The question is which of 10 crystals that contain indium has a mean nearest-neighbour distance of 1.7892 Å, within 0.0300 Å. It is answered by calculating the mean nearest-neighbour distance of the candidates one by one, with PET-MAD-S 1.6 in UPET 0.3.1. Each candidate has a known mean atomic mass, and these values are listed in the following table.

```
candidate     structure  mean atomic mass (u)
Al2InAs3           P3m1                  65.6
AlGaIn4As6           Cm                  83.8
In10SbAs6P3          P1                  90.6
In3SbAs2           P3m1                 102.7
Ba6In2NF          Fm-3m                 108.7
InSb             P4/mmm                 118.3
NaIn3        Cu3Au type                  91.9
Al2InBN4           Pmm2                  29.5
In2PN              P3m1                  68.7
AlIn2P3            Imm2                  58.3
```

Among crystals that contain indium, a higher mean atomic mass has mostly been found together with a larger mean nearest-neighbour distance in earlier results. The search is guided by this rule.

First, Ba6In2NF is calculated, and a value of 2.9560 Å is found. A lower mean atomic mass should bring the value down, so Al2InBN4 is chosen, with 29.5 u. Its result is 1.7708 Å. The crystal that was sought has thus been found.